We want to find the biaxial strain in the (001) plane at which Hg8Te7Se (Pmm2) has an in-plane stress of 0.443 GPa, with a tolerance of 0.090 GPa. To do this, we run PBEsol calculations in VASP 6.6.1 at several settings. Keep in mind that the search is limited to the settings -2.4, -1.2, +1.2 and +2.4 %, because runs can only be carried out at these.

A first run at -2.4 % returns -0.971 GPa. The result so far is too low. Since more stretching needs more tensile stress, the next setting should lie on the side that corrects this, so we ran -1.2 %, which gave -0.462 GPa. A linear estimate from the last two runs puts the target at roughly +0.9 %. The nearest setting available is +1.2 %, and the run there yields 0.403 GPa. The value is within the tolerance, which completes the search after three runs.

Here are the same runs again as a table, in the order in which they were made.

```
strain (%)  in-plane stress (GPa)
-2.4                       -0.971
-1.2                       -0.462
1.2                         0.403
```